At what pressure does the change in volume per atom of InTe (rock salt) reach -8.762 %, within 0.400 %? We answer this with calculations using PBE in VASP 6.6.1. Only the following settings are available for runs: 1.5, 3, 4.5 and 6 GPa.

The first run, at 6 GPa, gives -10.679 %. An initial calculation at the limit of the range gave a value below the target. Only settings in one direction are therefore left, and 4.5 GPa follows with -8.612 %. The value falls within the tolerance, so no further runs are needed. In all, the search took two runs. For the exact value of -8.762 %, interpolation between the runs gives a setting of about 4.61 GPa.